Using HSE06@PBE in GPAW, I went through 12 crystals that contain oxygen one at a time to find one with a minimum direct gap of 6.66 eV, allowing 0.20 eV. The crystal structures had been relaxed with PBE before these calculations. For every candidate the mean atomic mass was already available, as listed below.

```
candidate          structure  mean atomic mass (u)
ZrSiO4                P6_3mc                 30.55
MgWO4               I4_1/amd                 45.36
Ca4Sb2O               I4/mmm                 59.98
SrZr2SnO6             P4/mmm                 48.48
HfGeO3      cubic perovskite                 59.82
MgZnO2                P4/nmm                 30.42
Zn2GaInO5           P6_3/mmc                 43.92
MgZrO3                   R3c                 32.71
MgZn2O3                 Imm2                 33.84
K2Sr2Si2O7               P-3                 32.43
Sr4NbAsO8               C2/m                 46.16
GaIn2BiO6                 R3                 60.43
```

For crystals that contain oxygen, a higher mean atomic mass had mostly gone with a smaller minimum direct gap in earlier results. I chose candidates with that in mind.

The search began with Sr4NbAsO8, for which I got 2.06 eV. Since the value was too low, I went for ZrSiO4, with a lower mean atomic mass of 30.55 u. It came out at 6.46 eV. That matched the target of 6.66 eV within the tolerance, which made this crystal the answer.